The aim is to find the biaxial strain in the (010) plane at which the density of Ba2ScTaO6 (Pmm2) reaches 7.08 g/cm³, within 0.01 g/cm³. This is determined with MACE-MPA-0 calculations in MACE. Runs are available at -3, -2, -1 and 0 % and at no intermediate or further settings.

Starting at -2 %, the calculated value is 6.99 g/cm³.

It is known that stretching a crystal usually lowers its density. With the current value too low, this points to -3 % as the next setting. The run gave 7.08 g/cm³.

At -3 %, the result of 7.08 g/cm³ meets the target of 7.08 g/cm³. In total two runs were needed.